Search over number of layers for a target band gap of GaTe (P6_3/mmc)

Target: band gap of GaTe (P6_3/mmc) equal to 0.40 eV (tolerance 0.06 eV). Varied: number of layers. Method: PBE+D3(BJ), GPAW. The data set contains runs at 1, 2, 3 and 4 layers and at no other settings.

Run 1: 1 layer, result 1.54 eV. Result of the first run, at an extreme setting: too high. Settings on one side are therefore excluded, and 2 layers is run next. It gives 0.84 eV. The value moved toward the target but did not reach it, so 4 layers is tried next. It gives 0.41 eV. This value meets the target within the tolerance, and the search is finished after three runs.